Finding the pressure at which SrHfCu2Sb4 (P4mm) reaches a target lattice parameter a

This section seeks the pressure that brings the lattice parameter a of SrHfCu2Sb4 (P4mm) to 4.27 Å, within 0.01 Å. The calculations are done with PBE in GPAW 26.7.0. Within this work, runs are possible at 0, 2, 4 and 6 GPa and at no other settings.

A first run is made at 6 GPa and gives 4.22 Å. It is known that pressure usually shortens the lattice parameters. With the present value too low, the next run therefore uses 4 GPa, which yields 4.24 Å. Still short of the target after a step in the right direction, the search goes on to 2 GPa. The result is 4.27 Å. The tolerance is satisfied at this point, which concludes the search.

Gathered here, in order of execution, are all the runs discussed in the preceding paragraphs.

<table>
<tr><th>pressure (GPa)</th><th>a (Å)</th></tr>
<tr><td>6</td><td>4.22</td></tr>
<tr><td>4</td><td>4.24</td></tr>
<tr><td>2</td><td>4.27</td></tr>
</table>